Search among 13 crystals that contain nickel for a density of states near the Fermi level of 1.0 states/eV per atom within 0.1 states/eV per atom, calculating one candidate at a time with PW91 in VASP. Geometries come from an earlier relaxation with PBE.

Mean atomic mass is known for all candidates and listed here:

```
candidate          mean atomic mass (u)
Co3Ni2W2 (I4mm)                    94.6
NiCuAg4Sn2 (Pmm2)                  98.9
MnFeNi6 (P4/mmm)                   57.9
NiCuAg4Sb2 (Pmm2)                  99.7
NiPdSiGe (Pmn2_1)                  66.5
NiCuAuPt (Pmm2)                   128.6
FeNi2Ir (Pmm2)                     91.4
MnCoNi3Pt3 (P4mm)                 109.4
NbNiWMo (F-43m)                   107.8
LaNiHgSi (Cmmm)                   106.6
NiPtSiGe (P2_1/m)                  88.6
NiSi (Pmmn)                        43.4
MnFeNi3Pt3 (P4mm)                 109.0
```

In earlier results for crystals that contain nickel, the density of states near the Fermi level is mostly higher when the mean atomic mass is higher. This is used to pick candidates.

Beginning with MnFeNi6, the result is 0.8 states/eV per atom.

The value lies below the target, and a candidate with a higher mean atomic mass is taken: NiPtSiGe (88.6 u), which gives 0.3 states/eV per atom.

Against the rule of thumb, NiPtSiGe lies further from the target. Mean atomic mass is not the whole story. Continuing. Since the value falls short of the target, the next candidate is NiCuAuPt, whose mean atomic mass is higher at 128.6 u. Its result is 1.0 states/eV per atom.

This crystal lies within tolerance of the target, and the search is complete.